For MnNi2Sn (Heusler), the aim is to find the strain along [110] under uniaxial stress at which the volume per atom comes to 13.933 Å³, within 0.006 Å³, using MACE-MPA-0 calculations in MACE 0.3.16. Within this work, runs are possible at -2, -1, 0, +1 and +2 % and at no other settings.

With -2 % as the first setting, the result is 13.909 Å³. It is known that stretching a crystal usually gives it more volume. With the present value too low, the next run therefore uses -1 %, which yields 13.930 Å³. With this value inside the tolerance, the search is complete after two runs.